Finding the strain along [110] under uniaxial stress that gives CdGeAs2 (I-42d) the density we want

At what strain along [110] under uniaxial stress does the density of CdGeAs2 (I-42d) reach 5.56 g/cm³, to within 0.01 g/cm³? In this example we answer that question with HSE06 calculations in the unnamed plane-wave code. You cannot pick any setting you like, though. A run can be carried out at -3, -1.5, 0, +1.5 and +3 % only.

Starting at 0 %, we obtain 5.49 g/cm³. With the value currently too low, we can use the fact that stretching a crystal usually lowers its density. This points us to -3 %, which gives 5.56 g/cm³. This lies within the tolerance, so the search is finished after two runs.